# Tuning the pressure of TlCl (CsCl type) by uniaxial strain along z

This section determines, by PBEsol calculations in the unnamed plane-wave code, the uniaxial strain along z for which the pressure of TlCl (CsCl type) is −0.78 GPa, within 0.02 GPa. Results may be obtained at -3, -2.5, -2, -0.5, +0.5, +1, +1.5, +2, +2.5 and +3 %, but not at intermediate or other settings.

The search begins at +3 %, where the result is −0.83 GPa.

At this stage the result was too low. It is known that stretching a crystal lowers the pressure in it. Accordingly, the search moved to +2 %, where the calculated value was −0.57 GPa.

The target lies between the results at +2 % and +3 %, so the next run is made at +2.5 %, between them. It gives −0.71 GPa.

No available setting met the tolerance. The target of −0.78 GPa lies between the results for the neighbouring settings +2.5 % and +3 %, but neither falls within the tolerance. The closer of the two is +3 %, with −0.83 GPa. Linear interpolation between the two results places the target at about +2.79 %.